The question is which of 10 crystals of space group P-4m2 has a band gap of 1.966 eV, within 0.090 eV. We calculate the band gap with PBE in FLEUR MaX-R8.1, one candidate at a time. One thing to keep in mind: the structures were relaxed beforehand with a different method, PBEsol.

For each candidate the mean atomic mass is already available, as listed below.

```json
[
  {"candidate": "HfSnN2F2", "mean atomic mass (u)": 61},
  {"candidate": "NbAlO4", "mean atomic mass (u)": 31},
  {"candidate": "Cs2AgBiSb2", "mean atomic mass (u)": 138},
  {"candidate": "NbGaO4", "mean atomic mass (u)": 38},
  {"candidate": "HfSnO4", "mean atomic mass (u)": 60},
  {"candidate": "NbInO4", "mean atomic mass (u)": 45},
  {"candidate": "Cd4TeS3", "mean atomic mass (u)": 84},
  {"candidate": "Al2CuAg2Ir", "mean atomic mass (u)": 88},
  {"candidate": "NiPd2IrGe2", "mean atomic mass (u)": 102},
  {"candidate": "HgCdSe2", "mean atomic mass (u)": 118}
]
```

So for crystals of space group P-4m2, the earlier results suggest a rule: when the mean atomic mass is higher, the band gap is mostly smaller. We use that to pick candidates.

Let's begin with Cs2AgBiSb2. Its band gap is 0.000 eV. We're under the target, so the next candidate should have a lower mean atomic mass. HfSnN2F2 has 61 u, and it comes out at 1.658 eV. The linear estimate says a mean atomic mass of about 47 u. The best match left is NbInO4, with 45 u, and it comes out at 2.050 eV. This result falls within the tolerance, which makes this crystal the one being looked for.